### Which strain along [1-100] under uniaxial stress gives TaW2MoN4 (P3m1) the density we want?

For TaW2MoN4 (P3m1), which strain along [1-100] under uniaxial stress gives a density of 14.407 g/cm³, within 0.010 g/cm³? I find out by running PBE calculations in CP2K 2026.2. You can choose among -3.6, -2.4, -1.2 and 0 %, since these are the settings at which runs can be done.

My first run, at 0 %, gives 14.138 g/cm³. The value so far is too low. Since stretching a crystal usually lowers its density, I know which side to search on, and I try -2.4 % next. It gives 14.315 g/cm³.

A straight line through the last two runs reaches the target at about -3.6 %. The nearest setting available is -3.6 %, and it gives 14.405 g/cm³. This is within the tolerance of the target, so I stop here after three runs.